For MgAg6 (I4/mmm), the transverse strain depends on the strain along [100] under uniaxial stress. Runs with EAM in LAMMPS 22 Jul 2025 find the strain along [100] under uniaxial stress that gives −0.33 %, within 0.03 %. The available settings are -1, -0.5, +0.5 and +1 %. No other setting can be run.

At +0.5 %, the first run gives −0.16 %.

The value so far is too high. Since a crystal that is stretched in one direction usually shrinks across it, the next setting is +1 %. It gives −0.33 %. This is close enough. The search stops.